Locating a desired formation energy among crystals of space group P4/mmm

Using TPSS in VASP, the formation energy was computed candidate by candidate to find, among 12 crystals of space group P4/mmm, one at -2.837 eV/atom within 0.100 eV/atom.

The following table contains the mean atomic mass of all candidates, which was known in advance.

| candidate | mean atomic mass (u) |
|---|---|
| Ru3MoSi2 | 75.89 |
| Mn2CoPd | 68.81 |
| Cs2BaV4O12 | 42.05 |
| Sr2TiNbO6 | 41.20 |
| Li5MoAs2N | 32.72 |
| Ba2TaGaO6 | 62.13 |
| Li5HfAs2N | 41.89 |
| Sr3Ti2SnO9 | 41.42 |
| BaSrF4 | 50.16 |
| CoIrSi2 | 76.83 |
| Al2TeSe | 65.13 |
| Ca2SnPbO6 | 50.21 |

Candidates were chosen according to earlier findings for crystals of space group P4/mmm, in which a higher mean atomic mass mostly accompanied a higher formation energy.

First, -0.428 eV/atom was obtained for CoIrSi2. The result exceeded the target, so a candidate with a lower mean atomic mass was calculated next. For Ca2SnPbO6, with 50.21 u, the result was -1.854 eV/atom. This result was too high, so a crystal with a lower mean atomic mass was taken next: Sr2TiNbO6, with 41.20 u, gave -3.081 eV/atom. A straight line through the last two results placed the target at a mean atomic mass of about 42.99 u. Of the remaining candidates, Cs2BaV4O12 came closest, with 42.05 u, and gave -2.469 eV/atom. To lower the result, we selected Sr3Ti2SnO9, whose mean atomic mass of 41.42 u was lower, and obtained -2.901 eV/atom. This crystal was therefore identified as the one sought, and the search ended after five runs.